## Finding the number of layers that gives GaInSeS (P3m1) a chosen band gap

Our goal: tune the number of layers until the band gap of GaInSeS (P3m1) comes to 0.979 eV, to within 0.030 eV. Each run is a PBE+D3(BJ) calculation done in GPAW. The list of possible settings is short: 1, 2, 3 and 4 layers. Nothing outside that list can be run.

At 4 layers, our first calculation comes out at 0.852 eV. Since the first run sat at one end of the range and its value was already too low, there is only one direction left to go. So we move to 2 layers, which gives 1.183 eV. With the target between the results at 2 layers and 4 layers, the natural next step is 3 layers, which gives 0.964 eV. That falls within the tolerance, so we are done.